I wanted to find the strain along [0001] under uniaxial stress at which the volume per atom of HfWN2 (P-6m2) reaches 11.111 Å³, within 0.007 Å³, using CHGNet 0.3.0 calculations in the chgnet package. In this setup, runs are possible only at -1.2, 0, +1.2 and +2.4 %.

The first run, at 0 %, gave 11.070 Å³. The value so far is too low. Since stretching a crystal usually gives it more volume, I moved to +1.2 %, which gave 11.113 Å³. The result lies within the tolerance of the target, so no further runs are needed.